Searching crystals that contain silicon for a wanted band gap

Among 8 crystals that contain silicon, which one reaches a band gap of 2.456 eV, within 0.070 eV? We calculate the band gap with AM05 in VASP, candidate by candidate. The atomic positions and cells had already been relaxed with PBE.

The mean atomic mass is available for all candidates:

| candidate | structure | mean atomic mass (u) |
|---|---|---|
| SiGe4 | C2/m | 64 |
| Zr6AlSiC4 | P-6m2 | 54 |
| Zr2HfSiO8 | Pmm2 | 43 |
| SiGe2SnO8 | P-1 | 35 |
| HfSi | NiAs type | 103 |
| Si2GeN4 | R3m | 26 |
| VCoSi | half-Heusler | 46 |
| Co2PdRuSi8 | Pmm2 | 46 |

Among crystals that contain silicon, a higher mean atomic mass mostly goes with a smaller band gap. Earlier results show this. It guides which candidate to try next.

Starting with Co2PdRuSi8, we obtain 0.000 eV. Too low. The next choice is Si2GeN4, whose mean atomic mass is lower, at 26 u. Its result is 2.463 eV. This is the crystal we wanted. No further candidates are needed.